The mean nearest-neighbour distance of NiCu (P3m1) depends on the pressure, and the task is to find the setting at which it equals 2.4467 Å within 0.0010 Å. All calculations use PBEsol in GPAW 26.7.0. Runs can be carried out only at 0, 2, 4 and 8 GPa, so the answer has to be found among these settings.

Starting at 8 GPa, the calculation returns 2.4338 Å. Pressure usually brings the atoms closer together, as is known from physics. With the current value too low, this fixes the side on which the next setting lies, and 2 GPa was therefore run. Its result was 2.4537 Å. Drawing a straight line through the last two runs places the target near 4.1 GPa. The closest setting that can be used is 4 GPa, and there the result is 2.4468 Å. This result lies close enough to the target, so no further runs are needed.